The question was which pressure brings the volume per atom of NiPtSiGe (Pm) to 13.42 Å³, give or take 0.03 Å³. I answered it with PBEsol runs in VASP 6.6.1. The calculations can only be done at 0, 2.5, 5 and 7.5 GPa, so those are the values to pick from.

I started at 0 GPa. That gave 13.98 Å³. The value so far is too high. We know that pressure lowers the volume per atom. So I tried 2.5 GPa next. It gives 13.79 Å³. A linear estimate from the last two runs puts the target near 7.4 GPa. I used 7.5 GPa, the closest setting available. The result was 13.44 Å³. This lies within the tolerance of the target. The search took three runs.

All runs are in the table below, first to last.

| pressure (GPa) | volume per atom (Å³) |
|---|---|
| 0 | 13.98 |
| 2.5 | 13.79 |
| 7.5 | 13.44 |